Goal: a maximum zone-centre phonon frequency without LO shift of 544 cm⁻¹ (tolerance 2 cm⁻¹) for Be2GeSnAs4 (I-4), by adjusting the biaxial strain in the (001) plane. Method: HSE06 in the unnamed code. Only the settings -1, 0, +1 and +2 % are open to me for calculations.

At +2 %, the first result was 532 cm⁻¹.

I started at the end of the available range and got a value that was too low. That leaves only the settings on one side, and I continued with +1 %, which gave 543 cm⁻¹. The result lies within the tolerance of the target, so no further runs are needed.